To find which of 14 crystals of three elements had a density of 6.18 g/cm³ (tolerance 0.20 g/cm³), I calculated the density candidate by candidate using the unnamed plane-wave code with r2SCAN. Here is the mean atomic mass for each candidate, which was known beforehand.

```
candidate  structure  mean atomic mass (u)
GePbAs2        I-42d                 107.4
WSiO4           Cmmm                  46.0
InCuO2      P6_3/mmc                  52.6
HfTiSi2         Cmmm                  70.6
MnCo2Ge      Heusler                  61.4
CdPbSe2         R-3m                 119.4
SrSeO3        P2_1/m                  42.9
B2SbP          P-4m2                  43.6
ScGaO3           R3c                  32.5
TiAlMo2       P4/mmm                  66.7
HfNbC2      I4_1/amd                  73.9
AlBiO3           R-3                  56.8
CoNiSi4        Fd-3m                  38.3
Be5CdTe6        P31m                  76.9
```

Earlier results for crystals of three elements showed that those with a higher mean atomic mass mostly had a higher density, so I used that to guide the choice.

I started with CoNiSi4, which gave 5.03 g/cm³. That was too low, so I took a crystal with a higher mean atomic mass next: AlBiO3, with a mean atomic mass of 56.8 u. It gave 6.27 g/cm³. With this crystal inside the tolerance, the search was complete after two runs.